Pressure and the density of Al2Au (antifluorite)

Task: find the pressure at which Al2Au (antifluorite) has a density of 8.22 g/cm³ (tolerance 0.05 g/cm³). Method: rev-vdW-DF2, in Quantum ESPRESSO. Runs can be made only at 0, 4, 8, 12 and 16 GPa.

At 0 GPa, the first run gives 7.53 g/cm³.

The value so far is too low. Since pressure raises the density, the next setting is 4 GPa, on the side this indicates. It gives 7.79 g/cm³.

A straight line through the last two runs reaches the target at about 10.6 GPa. The nearest available setting is 12 GPa, which gives 8.24 g/cm³.

The target is 8.22 g/cm³, and this result is within the tolerance. Total: three runs.

The following table gives every run above, in chronological order.

```
pressure (GPa)	density (g/cm³)
0	7.53
4	7.79
12	8.24
```